Which of the crystals of space group P4/mmm has the wanted mean nearest-neighbour distance?

The question is which of 8 crystals of space group P4/mmm has a mean nearest-neighbour distance of 2.09 Å, within 0.02 Å. It is answered by calculating the mean nearest-neighbour distance of the candidates one by one, with PBEsol in VASP. For all candidates, the mean atomic mass is known in advance. It is given in the table below.

| candidate | mean atomic mass (u) |
|---|---|
| NbSeF2 | 52 |
| Al3Cu2Rh | 52 |
| K2ZrWSe6 | 83 |
| TiGaN2 | 36 |
| Ga3Co2Ir | 87 |
| Al6PtRh4Ir | 80 |
| Ba2SnPbSe6 | 107 |
| CoNi2Cu4Pt | 78 |

For crystals of space group P4/mmm, the mean atomic mass and the mean nearest-neighbour distance have mostly risen together in earlier results: a higher mean atomic mass went with a larger mean nearest-neighbour distance. The next candidate is chosen on this basis.

The search is started with Ba2SnPbSe6. Its mean nearest-neighbour distance comes out as 2.85 Å. The result lies above the target. For this reason NbSeF2 is taken next, as its mean atomic mass is lower (52 u). A value of 2.14 Å is obtained. A lower mean atomic mass should bring the value down, so TiGaN2 is chosen, with 36 u. Its result is 2.09 Å. Since the result is close enough to the target, 2.09 Å, this crystal is taken as the answer.